We ask which of 13 films with (10-10) faces that contain germanium has a work function of 4.52 eV, within 0.04 eV. We compute the work function for one candidate at a time with PBEsol in the unnamed code.

The following table lists the mean nearest-neighbour distance of every candidate from earlier calculations.

```
candidate            crystal structure                     film  mean nearest-neighbour distance (Å)
TiPdGe(10-10)                    P-62m                   18.9 Å                               2.5364
Cu3Ge(10-10)                  P6_3/mmc                   13.6 Å                               2.5258
TiCoGe(10-10)                    P-62m                   10.5 Å                               2.4257
Pd2Ge(10-10)                     P-62m                   11.6 Å                               2.4841
Al5Ru3Ge(10-10)                      –  15 Å, Ge at the surface                               2.5155
MnPdGe(10-10)                    P-62m                   16.2 Å                               2.5365
Hf2Mn5Pd3Ge5(10-10)                  –  10 Å, Hf at the surface                               2.5762
MgGeN2(10-10)                     R-3m                    3.4 Å                               1.9763
Fe2Co3Ge(10-10)                  P-3m1                    6.9 Å                               2.3385
Mn5Pd3Pt2Ge5(10-10)                  –  10 Å, Pt at the surface                               2.5333
Zr6GeBi2(10-10)                  P-62m                   19.8 Å                               2.8295
Ni6Ge2P(10-10)                   P-62m                    5.3 Å                               2.2618
Zr3Ti3SiGe2(10-10)               P-62m                   12.1 Å                               2.6377
```

In earlier results for films with (10-10) faces that contain germanium, a larger mean nearest-neighbour distance usually accompanies a smaller work function. Candidates are chosen with this in mind.

1. Our first candidate, Al5Ru3Ge(10-10), yields 4.61 eV.
2. The result is too high. We therefore pick a crystal with a larger mean nearest-neighbour distance: MnPdGe(10-10), at 2.5365 Å. It gives 4.53 eV.

The target, 4.52 eV, is thus met by this crystal. In total the search took two runs.